Solution: choosing among oxygen vacancies by defect formation energy

Using r2SCAN+D3(BJ) in the unnamed plane-wave code, we calculate the defect formation energy of 11 oxygen vacancies one by one until we find a defect formation energy of 4.676 eV within 0.100 eV.

From earlier calculations we have the following values of maximum shift of a host atom for the candidates.

| candidate | crystal structure | defect | max. shift of a host atom (Å) |
|---|---|---|---|
| Zn3CdO4 | P3m1 | O vacancy (site 3 of 8), cell of 47 atoms | 0.351 |
| Al4SnO8 | C2/m | O vacancy (next to 4 Al), cell of 38 atoms | 0.233 |
| La5YO9 | Cm | O vacancy (site 4 of 9), cell of 44 atoms | 0.134 |
| Cu2SO4 | Fddd | O vacancy, cell of 27 atoms | 0.281 |
| Ca2PtO4 | Pbam | O vacancy (next to 4 Ca and 1 Pt), cell of 27 atoms | 0.239 |
| Ti3GeO8 | C2/m | O vacancy (site 1 of 3), cell of 47 atoms | 0.318 |
| GaBiO3 | R3c | O vacancy, cell of 29 atoms | 0.527 |
| Ba2LaTaO6 | R-3 | O vacancy, cell of 29 atoms | 0.190 |
| AlIn2Cu3O6 | C2/m | O vacancy (next to 1 Al and 1 Cu), cell of 35 atoms | 0.354 |
| MgSnO2 | Pm | O vacancy (site 4 of 6), cell of 23 atoms | 0.046 |
| MgZnO2 | P3m1 | O vacancy (next to 1 Mg and 3 Zn), cell of 35 atoms | 0.240 |

What we know from oxygen vacancies is that a larger maximum shift of a host atom tends to come with a lower defect formation energy. The choice of candidates follows from this.

The first candidate is the O vacancy in MgSnO2, and its defect formation energy comes out as 6.500 eV. That is too high, so the next candidate has a larger maximum shift of a host atom: the O vacancy in Al4SnO8, with 0.233 Å. It gives 7.285 eV. This is a step in the wrong direction: the O vacancy in Al4SnO8 moved away from the target even though the maximum shift of a host atom suggested otherwise. We carry on. To bring the value down, the O vacancy in GaBiO3 is calculated (maximum shift of a host atom 0.527 Å, larger): 4.564 eV. The result is below target, so the O vacancy in AlIn2Cu3O6, with a smaller maximum shift of a host atom of 0.354 Å, is next. It gives 4.418 eV. Against the expected trend, the O vacancy in AlIn2Cu3O6 takes us further from the target. The maximum shift of a host atom alone does not decide the outcome, and we go on. As the value falls short of the target, the next candidate is chosen with a smaller maximum shift of a host atom. This is the O vacancy in Ti3GeO8 (0.318 Å), which yields 4.584 eV. We have found the crystal we were looking for, after five runs.